### Tuning the pressure of BAs (zinc blende) by isotropic strain

For BAs (zinc blende), the pressure depends on the isotropic strain. This search finds the isotropic strain that gives a pressure of 2.5 GPa, within 0.1 GPa. The calculations are done with PBEsol in the unnamed plane-wave code. Only the settings -3.18, -2.06, -0.55, -0.49, +0.54, +1.45, +1.8, +2.4 and +2.6 % are available for runs.

At -2.06 %, the first run gives 10.0 GPa. The current value is too high. It is known that compressing the lattice raises the pressure. The search therefore moves to +1.45 %, which gives -5.5 GPa. A linear estimate from the last two runs puts the target near -0.362 %. The closest setting that can be used is -0.49 %. It gives 2.1 GPa. Fitting a straight line to the last two runs gives an estimate of -0.592 %. The run is made at -0.55 %, the nearest available setting. The result is 2.4 GPa. This meets the tolerance. The workflow ends the search.